Among 11 films that contain magnesium, one with an ionisation energy of 6.21 eV (tolerance 0.06 eV) is sought. Candidates are calculated one by one using r2SCAN in the unnamed code.

The band gap of each candidate is known from earlier calculations and is listed below.

| candidate | crystal structure | film | band gap (eV) |
|---|---|---|---|
| MgZn4SeS4(11-20) | R3m | 3.9 Å | 3.166 |
| Mg2Zn2SeS3(11-20) | P3m1 | 5.9 Å | 3.180 |
| Mg2SbN3(100) | Cmc2_1 | 5.1 Å | 1.714 |
| Mg2Zn4Te3S3(010) | Cm | 6.2 Å | 2.873 |
| Mg2ZnCdSe4(100) | I-42m | 8.9 Å | 0.616 |
| MgBe2As2(11-20) | P-3m1 | 15.1 Å | 1.059 |
| Mg3Zn2CdO6(10-10) | P31m | 14.9 Å | 2.083 |
| MgZnO2(010) | Pmc2_1 | 11.2 Å | 2.215 |
| Mg2Hg2SeS3(11-20) | R3m | 10.5 Å | 1.733 |
| MgZn2N2(10-11) | P-3m1 | 5.1 Å | 0.501 |
| NaMgF3(001) | Pnma | 8.0 Å | 6.734 |

For films that contain magnesium, earlier results link a larger band gap to a mostly higher ionisation energy. The next candidate is chosen on that basis.

The search begins with Mg3Zn2CdO6(10-10), for which the result is 6.01 eV.

The value falls short of the target. Next is MgZnO2(010), which has a larger band gap (2.215 eV). Result: 5.18 eV.

Contrary to the guiding rule, MgZnO2(010) is further from the target. Other factors besides band gap are involved, and the search goes on. Since the result is below target, Mg2Zn2SeS3(11-20) is chosen for its larger band gap of 3.180 eV. It gives 6.15 eV.

This is the crystal that was looked for, and the search ends.